We wish to determine the biaxial strain in the (11-20) plane for which GaBP2 (P3m1) has a mean nearest-neighbour distance of 2.102 Å, allowing a tolerance of 0.002 Å. Each trial is a calculation with PET-MAD-S 1.6, carried out in UPET. The search is restricted to the settings at which runs can be performed, namely -1.6, -0.8, 0, +0.8 and +1.6 %.

At +1.6 %, the initial run gives 2.115 Å.

Because stretching a crystal usually moves its atoms apart, a result that is too high tells us on which side of the current setting to look. The next run uses 0 % and yields 2.098 Å.

Between 0 % and +1.6 % the target must be crossed. Accordingly we calculate at +0.8 % and find 2.107 Å.

The search ends without a suitable setting. The results for 0 % and +0.8 %, which are adjacent settings, lie on either side of 2.102 Å, yet neither is within the tolerance. Of the two, 0 % comes closest, giving 2.098 Å. Interpolating linearly between them, one would reach the target at about +0.36 %.